# Finding a target formation energy among crystals that contain germanium

I looked among 11 crystals that contain germanium for a formation energy of -2.03 eV/atom, within 0.09 eV/atom. The formation energy was calculated for one candidate after another, with PBE+U in VASP. Earlier calculations give the volume per atom of all candidates, as listed below.

| candidate | volume per atom (Å³) |
|---|---|
| Li6Mn2GeF18 (P321) | 10.94 |
| Eu2Co3Ge5 (Ibam) | 17.41 |
| CoNiGeO4 (C2/m) | 10.62 |
| Gd6Pt13Ge4 (Im-3m) | 19.29 |
| Na2CrGe3O9 (P1) | 13.10 |
| Na2Ni2Ge2O7 (Ama2) | 13.69 |
| Eu3Ir4Ge4 (I-43m) | 21.12 |
| EuAlAu3Ge6 (R-3c) | 20.52 |
| Sr2FeGe2O7 (P-42_1m) | 15.69 |
| CrAgGeO4 (P6_222) | 15.15 |
| Eu3Pd6Ge2 (Im-3m) | 20.87 |

Among crystals that contain germanium, earlier results show that those with a larger volume per atom mostly have a higher formation energy. I used this to guide the choice.

For the first candidate, Li6Mn2GeF18, the formation energy is -2.94 eV/atom.

Too low, so I looked for a larger volume per atom and took CrAgGeO4 (15.15 Å³). The result is -1.58 eV/atom.

A straight line through the last two results puts the target at a volume per atom of about 13.76 Å³. Of the remaining candidates, Na2Ni2Ge2O7 comes nearest, at 13.69 Å³. It gives -1.83 eV/atom.

The linear estimate from the last two results is a volume per atom of about 12.52 Å³. Among the remaining crystals, Na2CrGe3O9 with 13.10 Å³ is nearest, and its result is -2.08 eV/atom.

This meets the target: Na2CrGe3O9 gives -2.08 eV/atom, after four runs in all.